**Si (diamond): setting the shear modulus by share of Si replaced by Ge**

This section looks for the share of Si replaced by Ge that brings the shear modulus of Si (diamond) to 69.49 GPa within 0.70 GPa. Each run is an r2SCAN calculation in VASP. The available settings are 0, 25, 62.5, 75 and 100 %. Nothing in between can be computed.

The first setting is 75 %, which gives 59.59 GPa. Too low so far. To see which way the value moves, we try 62.5 % and get 61.60 GPa. A straight line through the last two runs reaches the target at about 13 %. The nearest setting available is 25 %, which gives 66.79 GPa. Drawing a straight line through the last two results, the target lies near 5 %. The nearest available setting, 0 %, gives 69.37 GPa. The result lies within the tolerance, which completes the search.